Among 12 aluminium-doped crystals, one with a substitution energy of 3.45 eV, within 0.20 eV, is sought. The substitution energy is obtained with PBEsol in VASP 6.6.1, one candidate per run. The following values of the change in volume per atom come from earlier calculations on the candidates.

| candidate | crystal structure | defect | change in volume (%) |
|---|---|---|---|
| GeFe2O4 | spinel | Al-doped, cell of 28 atoms | -0.8 |
| TiPdSi2 | Pmn2_1 | Al-doped, cell of 32 atoms | 0.4 |
| Si4GeSn2C5 | Pm | Al-doped, cell of 24 atoms | -2.7 |
| CoNi3Si8 | Pm-3m | Al-doped, cell of 24 atoms | 4.5 |
| CdHg5Te6 | P1 | Al-doped, cell of 24 atoms | -2.2 |
| Sn3N4 | P6_3/m | Al-doped, cell of 28 atoms | -2.3 |
| ZnO | zinc blende | Al-doped, cell of 32 atoms | -0.2 |
| Cs4Au7Sn2 | R-3m | Al-doped, cell of 26 atoms | -1.9 |
| TaSiAs | P4/nmm | Al-doped, cell of 24 atoms | 0.7 |
| MgO | wurtzite | Al-doped, cell of 36 atoms | 0.6 |
| Zr3TiSi4 | Pm | Al-doped, cell of 32 atoms | 0.7 |
| Mg2Hg | Pnma | Al-doped, cell of 24 atoms | 0.0 |

To steer the search, the trend from earlier results for aluminium-doped crystals is used. Where the change in volume per atom is larger, the substitution energy is mostly higher as well.

The search starts with Al-doped ZnO, which gives -3.11 eV. Since the value is below the target, a crystal with a larger change in volume per atom is chosen next. This is Al-doped CoNi3Si8 (4.5 %), which gives 3.36 eV. This crystal is the one that was looked for, and the search ends here.